We need the share of Zr replaced by W that brings the volume per atom of ZrO2 (P2_1/c) to 10.113 Å³, within 0.100 Å³. Runs are made with PET-MAD-S 1.6 in UPET. The calculations cover 0, 25, 50, 75 and 100 %. No other settings are available.

At 100 %, the first calculation gives 9.835 Å³.

Run one was made at an extreme setting and came out too low. That leaves settings on one side only. 50 % is next, with a result of 11.052 Å³.

The results at 50 % and 100 % bracket the target. We run at 75 %. Result: 10.562 Å³.

The search ends without a match. 75 % and 100 % are neighbours, and their results bracket 10.113 Å³. Both miss the tolerance. The closest is 100 % at 9.835 Å³. Linear interpolation puts the target near 90 %.